## The volume per atom of Cl (Cmce) as a function of pressure

To pin down the pressure at which Cl (Cmce) had a volume per atom of 25.87 Å³, within 0.50 Å³, a series of HSE06+D3 runs was made in VASP 6.6.1. Only a fixed set of settings was available for the simulations: 0, 1.5, 3 and 6 GPa.

Starting at 0 GPa, the calculation returned 31.57 Å³.

The value so far was too high. Since pressure lowers the volume per atom, the next run used 1.5 GPa, which gave 26.03 Å³. This result fell within the tolerance, so no further runs were needed. In all, the search took two runs.